One at a time, 13 crystals that contain tungsten are calculated with PBE+D3(BJ) in GPAW until one shows a mean nearest-neighbour distance of 2.410 Å, within 0.010 Å.

The table below lists the mean atomic mass, already known, for each candidate.

| candidate | structure | mean atomic mass (u) |
|---|---|---|
| NbWTe2SeS | P3m1 | 107 |
| NbWO4 | P-6m2 | 57 |
| TaW3Se4S4 | P-6m2 | 98 |
| WMo3Te8 | Pm | 124 |
| NbWMo2S8 | P-6m2 | 60 |
| NbW3Se4S4 | P-6m2 | 91 |
| W3MoSe8 | Pm | 107 |
| VW3Se4S4 | P-6m2 | 87 |
| ReW3Se4S4 | P-6m2 | 98 |
| WMoSe6 | Pmma | 94 |
| ReW2MoS8 | P3m1 | 76 |
| ReW3Se6S2 | P3m1 | 106 |
| TiW3Se6S2 | P3m1 | 95 |

For crystals that contain tungsten, earlier results indicate that the mean nearest-neighbour distance is mostly larger where the mean atomic mass is higher. The search uses this as a guide.

Calculated first, WMo3Te8 gives 2.727 Å.

That is too high, so a crystal with a lower mean atomic mass comes next: VW3Se4S4, whose mean atomic mass is 87 u. It gives 2.457 Å.

Linear estimation from the last two results suggests a mean atomic mass of about 81 u. Nearest among those left is ReW2MoS8, with 76 u, which gives 2.402 Å.

The crystal thus meets the target within the tolerance, and the search ended.